For Al7GaN8 (P3m1), the pressure giving a volume per atom of 10.41 Å³ within 0.02 Å³ is located with PET-OMat-S+D3(BJ) calculations in UPET. Runs are restricted to 0, 1.5, 3 and 4.5 GPa, and no other settings can be used.

Starting at 3 GPa, the result is 10.38 Å³.

It is known that pressure lowers the volume per atom. With the current value too low, 0 GPa was therefore chosen next, and 10.54 Å³ was obtained.

Since the target falls between the values at 0 GPa and 3 GPa, a run at 1.5 GPa follows, yielding 10.46 Å³.

The target of 10.41 Å³ is bracketed by the adjacent settings 1.5 GPa and 3 GPa, neither of which is close enough. The best available result is therefore 10.38 Å³, from 3 GPa. A straight line between the two results reaches 10.41 Å³ at approximately 2.4 GPa.